To find the biaxial strain in the (110) plane that brings the mean nearest-neighbour distance of TiCu (P4/nmm) to 2.54 Å (within 0.01 Å), I ran a series of SevenNet-0 calculations with SevenNet 0.13.0. For this one, runs can be done at -3.6, -2.4, -1.2 and 0 % and nowhere in between.

The first run, at -3.6 %, gives 2.51 Å. At this point the result is too low. The physics helps here: stretching a crystal usually moves its atoms apart. So -1.2 % is the sensible next step, and it returns 2.57 Å. The linear estimate through the last two runs is about -2.4 %. Running the nearest setting, -2.4 %, gives 2.54 Å. The result is within the tolerance around the target, which ends the search after three runs.